### Ionisation energy of InP (zinc blende) against thickness of a film with (110) faces, aiming for a target value

The question is at what thickness of a film with (110) faces the ionisation energy of InP (zinc blende) reaches 5.557 eV, to within 0.004 eV. It is answered by calculations with HSE06@PBE in GPAW. The geometries used here come from an earlier relaxation with PBEsol. For reference, the available settings are 4.2, 10.4, 16.6 and 22.9 Å, and no others.

First run at 16.6 Å: 5.564 eV. As the value is too high and a single run gives no direction, the next run is at 22.9 Å. It comes out at 5.555 eV. That is within the tolerance of the target, so the search stops here after two runs.